Looking for a target surface energy among films that contain indium

This search goes through 11 films that contain indium to find one with a surface energy of 0.76 J/m², within 0.03 J/m². The surface energy is calculated for one candidate at a time, using PBE in the unnamed plane-wave code.

For each candidate, the mean nearest-neighbour distance is already known from earlier calculations:

| candidate | crystal structure | film | mean nearest-neighbour distance (Å) |
|---|---|---|---|
| GaInAs2(11-20) | R3m | 6.3 Å | 2.5261 |
| AlInO3(11-20) | R3m | 11.5 Å | 1.9138 |
| Al3GaInAs5(11-20) | R3m | 8.2 Å | 2.4796 |
| AlGaIn2Sb4(010) | Cm | 9.1 Å | 2.7308 |
| In2MoO6(001) | P4_2/mnm | 4.8 Å | 1.9776 |
| ScAlIn2N4(010) | Cm | 3.4 Å | 1.9180 |
| In5AsP4(100) | Imm2 | 6.4 Å | 2.5713 |
| In2CO(11-20) | R3m | 3.7 Å | 2.1138 |
| InTlP2(11-20) | R3m | 10.7 Å | 2.5798 |
| TaInO4(001) | P2/c | 10.4 Å | 1.9519 |
| YScAlInN4(010) | Cm | 5.3 Å | 1.9806 |

In earlier results for films that contain indium, the crystals with a lower surface energy were mostly the ones with a larger mean nearest-neighbour distance, so we use the mean nearest-neighbour distance to guide the search.

We start with TaInO4(001), which gives 1.22 J/m².

That is too high, so we pick a crystal with a larger mean nearest-neighbour distance next: Al3GaInAs5(11-20), whose mean nearest-neighbour distance is 2.4796 Å. It gives 0.57 J/m².

Since that falls short, we go for a smaller mean nearest-neighbour distance. In2CO(11-20), with a mean nearest-neighbour distance of 2.1138 Å, gives 0.74 J/m².

This is close enough to the target of 0.76 J/m², so the search ends with this crystal after three runs.